# Finding the biaxial strain in the (001) plane that gives Ba2TiSnO6 (P4/mmm) the density I want

To find the biaxial strain in the (001) plane at which Ba2TiSnO6 (P4/mmm) has a density of 6.665 g/cm³ (within 0.010 g/cm³), I ran a series of rigid-ion Morse calculations with LAMMPS 22 Jul 2025. The calculations can only be done at -1, 0, +1 and +2 %, not at values in between.

The search begins at +2 %, which gives 6.488 g/cm³. Because stretching a crystal usually lowers its density, a result that is too low points toward 0 %. Running that setting gives 6.637 g/cm³.

Since the value moved the right way but fell short, -1 % comes next and gives 6.710 g/cm³. The search ends without a match. Between -1 % and 0 %, two adjacent settings, the result passes through 6.665 g/cm³, but neither falls within the tolerance. The nearer of the two is 0 %, giving 6.637 g/cm³, and a linear estimate places the target near -0.4 %.